**Search for the pressure that gives Zn2TeS (P3m1) the wanted density**

Calculations with PET-OMat-S+D3(BJ) (UPET) were used to establish which pressure brings the density of Zn2TeS (P3m1) to 5.119 g/cm³, with a tolerance of 0.008 g/cm³. At 0, 0.5, 1 and 2 GPa, and at no other setting, runs could be performed.

At 0 GPa, the initial value is 5.080 g/cm³. So far the result is too low, and pressure raises the density. The search therefore moves to 1 GPa, where the value is 5.164 g/cm³. A straight line through the last two runs reaches the target at about 0.46 GPa. The nearest available setting is 0.5 GPa, which gives 5.122 g/cm³. That is close enough to 5.119 g/cm³, and the search concludes after three runs.